The objective was a transverse speed of sound of 2.71 km/s (tolerance 0.07 km/s) for KI (rock salt), adjusted through the share of I replaced by H. Runs were done in VASP 6.6.1 with PBEsol. Runs were restricted to 0, 25, 50, 75 and 100 %.

Run one was done at 0 % and gave 1.38 km/s. The initial setting was at one end of the range, and the result was too low. All remaining candidates lay on one side of it. The next run used 50 % and gave 1.74 km/s. Moving further in the same direction, a run at 100 % yielded 2.71 km/s. This was within the tolerance, and the search ended after three runs.

All runs from the steps above were collected in the table below, earliest first.

| share replaced (%) | transverse speed of sound (km/s) |
|---|---|
| 0 | 1.38 |
| 50 | 1.74 |
| 100 | 2.71 |